## On the thickness of a hydrogen-capped film with (110) faces required for a prescribed ionisation energy of SiGe (zinc blende)

This study seeks the thickness of a hydrogen-capped film with (110) faces that brings the ionisation energy of SiGe (zinc blende) to 4.47 eV, within 0.01 eV, by means of PBEsol calculations with Quantum ESPRESSO. The available runs are restricted to settings of 5.9, 9.8, 13.8 and 17.7 Å.

The first run, at 13.8 Å, gives 4.41 eV. The first value is below the target, and a single point cannot show the trend. A run at 9.8 Å therefore follows, giving 4.47 eV. The value thus meets the target of 4.47 eV within the stated tolerance, and the search ends here after two runs.